# Picking a crystal from crystals of two elements by its Young's modulus

I looked for a crystal among 9 crystals of two elements with a Young's modulus of 74.38 GPa, give or take 4.00 GPa. Each candidate was calculated in turn with rVV10 in the unnamed plane-wave code.

The table below gives the volume per atom of each candidate, taken from earlier calculations.

```
candidate          volume per atom (Å³)
SnO (P4/nmm)                       18.7
ThSe3 (P2_1/m)                     29.8
SiS2 (CdI2 type)                   18.7
CdI2 (P6_3mc)                      36.5
WO2 (R3m)                          11.7
C5Br4 (P2_1/c)                     21.0
NiO2 (CdI2 type)                   10.0
V2O5 (P-1)                         13.2
MgCl2 (CdI2 type)                  22.3
```

For crystals of two elements, earlier results point to a pattern: a larger volume per atom usually comes with a lower Young's modulus. That is what I went by here. For ThSe3, the first one I calculated, the Young's modulus is 39.96 GPa. To bring the value up I chose C5Br4, with a smaller volume per atom (21.0 Å³). It gives 12.51 GPa. C5Br4 broke the rule of thumb, moving away from the target, so volume per atom is only a rough guide. The search continued. Since the result is below the target, I picked NiO2, with a smaller volume per atom of 10.0 Å³. Its result is 116.63 GPa. The linear estimate from the last two points gives a volume per atom of about 14.5 Å³. Of the remaining crystals, V2O5 comes closest at 13.2 Å³, with 73.80 GPa. This is the crystal I was looking for, so the search ends here.